To locate the pressure at which TiSi2 (Fddd) attains a lattice parameter b of 8.24 Å within 0.01 Å, we performed r2SCAN calculations in VASP 6.6.1 at several settings. Runs are available at 0, 2.5, 5 and 7.5 GPa and at no other setting.

Starting at 7.5 GPa, we obtain 8.09 Å. As the current result is too low and pressure usually shortens the lattice parameters, the search continues on the side this indicates, with 2.5 GPa. That run gives 8.18 Å. A linear estimate based on the two latest runs puts the target near -0.8 GPa. Running at 0 GPa, the nearest available setting, we obtain 8.24 Å. The result therefore agrees with the target of 8.24 Å within the tolerance, and no further runs are needed.